Li2TaNbO6 (R-3): finding the pressure that gives the wanted minimum direct gap

The question is at which pressure the minimum direct gap of Li2TaNbO6 (R-3) reaches 3.00 eV, within 0.01 eV. I answered it with calculations using PBE in Quantum ESPRESSO 7.5. Runs were only possible at 0, 2, 4 and 8 GPa, so the answer is limited to those points.

At 0 GPa, the first calculation comes out at 2.98 eV.

With the first run at the end of the range already too low, the search could only move one way. Running 4 GPa gave 3.03 eV.

Based on a straight line through the previous two runs, about 1.6 GPa should do it. Running at 2 GPa, the nearest option, gives 3.00 eV.

That matches 3.00 eV within tolerance, so the search is done.